The question here is which of 8 crystals of space group Imm2 has a mean nearest-neighbour distance of 2.22 Å, within 0.02 Å. We calculate the mean nearest-neighbour distance one candidate at a time with r2SCAN in VASP.

To guide the choice we have the mean atomic mass for all candidates, as listed here.

```
candidate   mean atomic mass (u)
GaB2Sb3                     76.1
B3Sb2As                     58.5
In4Cu4Se7S                  81.1
Si2Ge2PbC                   70.1
MgSc2HfO6                   38.9
Al2BAs3                     48.3
CsRbPdIBr5                  94.6
Zr3Ge4Sn2C                  81.4
```

Earlier results give a useful rule for crystals of space group Imm2: where the mean atomic mass is higher, the mean nearest-neighbour distance is mostly larger as well. We let this guide the choice.

We start with CsRbPdIBr5, and its mean nearest-neighbour distance comes out as 2.81 Å. The result exceeds the target, so a lower mean atomic mass is needed. Al2BAs3 has 48.3 u and gives 2.22 Å. So this crystal is the one we wanted, and we are done.